The band gap of NaBr (rock salt) should come to 5.53 eV, within 0.03 eV. I searched for the pressure that does this, using HSE06@PBE in GPAW. Before these runs, the structures were relaxed with a different method, PBEsol. Keep in mind that the settings are limited to 0, 1.5, 3 and 6 GPa.

At 0 GPa, the result was 5.32 eV. My first run was at an end of the range. The value came out too low. That leaves settings on one side only, so I moved to 1.5 GPa. It gives 5.52 eV. This lies within the tolerance of the target. The search took two runs.